The task here is to find the biaxial strain in the (0001) plane that brings the density of SiC (R3m) to 3.161 g/cm³, with a tolerance of 0.006 g/cm³. The answer comes from calculations with r2SCAN using the unnamed code. Calculations are available only at the following settings: -1, -0.5, 0, +0.5 and +1 %.

A first run at -0.5 % yields 3.252 g/cm³. The value so far is too high. Since stretching a crystal usually lowers its density, the next setting should lie on the side this indicates, so we try 0 %. It gives 3.222 g/cm³.

Taking the last two runs and joining them with a straight line, we expect the target at roughly +1.02 %. The closest available setting, +1 %, gives 3.164 g/cm³. With this, the target of 3.161 g/cm³ is met within the tolerance, and the search is complete.

To summarize, the table that follows gives each run in turn, in the order in which they were made.

| strain (%) | density (g/cm³) |
|---|---|
| -0.5 | 3.252 |
| 0 | 3.222 |
| 1 | 3.164 |